The question considered here is which of 11 crystals of three elements reaches a bulk modulus of 54.92 GPa to within 8.00 GPa. Calculations in UPET 0.3.1 with PET-OMat-S address it, candidate by candidate.

For each candidate, the volume per atom has been determined in previous calculations, as summarised in the table below.

```json
[
  {"candidate": "TiMo2N3", "structure": "P6_3/mmc", "volume per atom (Å³)": 10.0},
  {"candidate": "Al4Co3Ni", "structure": "R3", "volume per atom (Å³)": 12.2},
  {"candidate": "TiTa3B4", "structure": "Pm-3m", "volume per atom (Å³)": 12.0},
  {"candidate": "Cd4Cu7Ag", "structure": "Amm2", "volume per atom (Å³)": 15.4},
  {"candidate": "Sc2BiP", "structure": "P6_3/mmc", "volume per atom (Å³)": 22.5},
  {"candidate": "CaMnF6", "structure": "Fm-3m", "volume per atom (Å³)": 17.3},
  {"candidate": "Nb3Te5Se", "structure": "Cm", "volume per atom (Å³)": 25.4},
  {"candidate": "Mn2HgPb", "structure": "P4/mmm", "volume per atom (Å³)": 20.4},
  {"candidate": "GdCoNi4", "structure": "Cmmm", "volume per atom (Å³)": 13.7},
  {"candidate": "TiAl3Ni4", "structure": "Im-3m", "volume per atom (Å³)": 12.4},
  {"candidate": "ZrMoN2", "structure": "P-3m1", "volume per atom (Å³)": 11.2}
]
```

For crystals of three elements, previous results suggest that the volume per atom and the bulk modulus tend to move in opposite directions: those with a larger volume per atom mostly have a lower bulk modulus. This serves as a guide in the present search.

For TiMo2N3, the first crystal considered, the bulk modulus comes out as 313.15 GPa. This value is too high, so a crystal with a larger volume per atom is considered next: Nb3Te5Se, whose volume per atom is 25.4 Å³. It gives 60.83 GPa. The deviation from the target lies within the tolerance. This crystal is accordingly the one sought, found after two runs.